The task is to pick, from 10 films that contain nitrogen, a crystal with a surface energy of 0.50 J/m² within 0.08 J/m². We calculate the surface energy with RPBE in SIESTA, one candidate at a time. The following table gives the mean nearest-neighbour distance of the candidates, as found in earlier calculations.

```
candidate,crystal structure,film,mean nearest-neighbour distance (Å)
ZrN(001),rock salt,11.5 Å,2.265
LuN(110),rock salt,10.1 Å,2.257
InN(001),rock salt,11.8 Å,2.366
Al2PN(11-20),R3m,6.9 Å,1.996
Ti7C2N5(001),C2/m,13.2 Å,2.056
TiMoN2(11-20),P-6m2,5.2 Å,1.989
CsLaNF(11-20),R3m,5.8 Å,2.472
Ti2N(001),rutile,4.6 Å,1.981
VN(10-10),NiAs type,9.5 Å,2.035
AlN(110),zinc blende,4.7 Å,1.843
```

For films that contain nitrogen, a larger mean nearest-neighbour distance mostly goes with a lower surface energy, as earlier results show. We use this to choose among the candidates. The first candidate is ZrN(001), and its surface energy comes out as 1.31 J/m². Being above the target, this points to a larger mean nearest-neighbour distance, so we try CsLaNF(11-20) at 2.472 Å. It yields 0.44 J/m². This is the crystal that was sought, so the search ends here.